At which pressure does the lattice parameter b of Ta6CN5 (P2/m) come to 3.092 Å, within 0.001 Å? This was answered with PET-OMAD-S calculations in UPET 0.3.1. Runs were possible only at 0, 1.5, 3 and 6 GPa.

The first run, at 0 GPa, gave 3.098 Å.

It is known that pressure usually shortens the lattice parameters. Because the current value was too high, 3 GPa was chosen next. It gave 3.089 Å.

A straight line through the two latest runs gave about 2.0 GPa for the target, so the next run was at 1.5 GPa, the closest available. It gave 3.094 Å.

The search ended without a match. Neighbouring settings 1.5 GPa and 3 GPa bracketed 3.092 Å, yet both missed the tolerance. 1.5 GPa came nearest with 3.094 Å, and a straight line between the two results crossed the target near 2.1 GPa.